The aim here is to find the pressure for which CuSn3O4 (P4mm) has a lattice parameter a of 3.7665 Å, within 0.0020 Å, using LDA calculations in CP2K 2026.2. Runs are limited to 0, 1.5, 3 and 6 GPa, and no intermediate settings are available.

Starting at 3 GPa, we obtain 3.7535 Å. So far the value is too low. It is known that pressure usually shortens the lattice parameters. The search therefore moves to 1.5 GPa, which gives 3.7654 Å. With this, the target of 3.7665 Å is met within the tolerance, and the search stops here.